The question for CrGeTe3 (single layer) is at which biaxial strain in its plane its film height reaches 3.413 Å, within 0.006 Å. We answer it with MACE-MPA-0+D3(BJ) calculations in MACE. The calculations can be done at 0, +0.8, +1.6 and +3.2 % and at no other settings.

The first run, at 0 %, gives 3.432 Å.

The first run already used the setting at the end of the range, and its value came out too high. Only settings on one side remain, so the next run used +1.6 %, which gave 3.368 Å.

The last two runs define a straight line that crosses the target at about +0.48 %. At +0.8 %, the closest setting we can use, the result is 3.400 Å.

The target of 3.413 Å lies between the results for 0 % and +0.8 %, which are neighbouring settings, but neither result falls within the tolerance. The closest is +0.8 %, at 3.400 Å. A straight line between the two results reaches the target at about +0.48 %.

Here is the full list of runs described in this section, in the order in which they were carried out.

```
strain (%)	height (Å)
0	3.432
1.6	3.368
0.8	3.400
```